**Search for a target band gap among crystals that contain gallium**

Calculations with r2SCAN+D3(BJ) in GPAW are used to find, among 12 crystals that contain gallium, one whose band gap equals 1.83 eV within 0.10 eV. One candidate is calculated at a time. The crystal structures were relaxed beforehand with r2SCAN. The mean atomic mass, known for all candidates, is given in the table below.

| candidate | mean atomic mass (u) |
|---|---|
| Ga3Sb2As (P3m1) | 87.94 |
| AlGa2In2SbAs4 (Cm) | 81.75 |
| AlGa2N3 (R3) | 34.74 |
| Ga5As2P3 (C2) | 59.14 |
| AlGa5Sb6 (C222) | 92.18 |
| GaIn2BiP2 (P3m1) | 95.05 |
| AlGa3In2P6 (Cm) | 54.30 |
| Al2GaAsP2 (I-4m2) | 43.43 |
| GaN (P4_2/mnm) | 41.87 |
| GaCuSe2 (I-42d) | 72.80 |
| Ga2In2Sb3As (Pmm2) | 101.16 |
| GaAl3As4 (Amm2) | 56.29 |

The choice of candidate is guided by earlier results for crystals that contain gallium: where the mean atomic mass is higher, the band gap is mostly smaller. Calculated first, GaIn2BiP2 has a band gap of 0.00 eV. This result is too low. A crystal with a lower mean atomic mass is therefore next. This is GaAl3As4, with a mean atomic mass of 56.29 u. It gives 1.59 eV. A straight line through the last two results puts the target at a mean atomic mass of about 50.44 u. Of the remaining candidates, AlGa3In2P6 comes nearest (54.30 u) and gives 0.00 eV. AlGa3In2P6 moved the result away from the target, showing that the mean atomic mass is not all that matters. Since the result is below target, AlGa2N3 is chosen for its lower mean atomic mass of 34.74 u. It gives 3.22 eV. The straight line through the two most recent results reaches the target at a mean atomic mass of about 43.18 u. Al2GaAsP2, whose mean atomic mass of 43.43 u is nearest, yields 1.87 eV. With this result the target of 1.83 eV is met within the tolerance, and this crystal is therefore the answer.